At which strain along [100] under uniaxial stress does TaNbAl2O8 (Cm) reach a band gap of 3.09 eV, within 0.01 eV? PBEsol calculations in VASP 6.6.1 answer this. The calculations can be run at 0, +1, +2 and +3 % and at no other setting.

The first run, at +1 %, gives 3.05 eV. This is too low. To find the direction, a second run at +3 % gives 3.00 eV. A linear estimate puts the target at about -0.6 %, so 0 % is next and gives 3.09 eV. This matches 3.09 eV within the tolerance. The search ends after three runs.

Each run described so far appears below, first to last.

```
strain (%)  band gap (eV)
1                    3.05
3                    3.00
0                    3.09
```